Using UPET with PET-OMat-S, we search for the biaxial strain in the (0001) plane at which TaNbCo12Mo2 (P-6m2) has a mean nearest-neighbour distance of 2.504 Å, to within 0.001 Å. Runs can be done at -0.5, 0, +0.5 and +1 %, but not at any setting in between or beyond.

We start at 0 % and get 2.496 Å. The current result is too low. Given that stretching a crystal usually moves its atoms apart, the setting +1 % is the sensible next step, and it yields 2.504 Å. That is close enough to the target of 2.504 Å, so the search ends after two runs.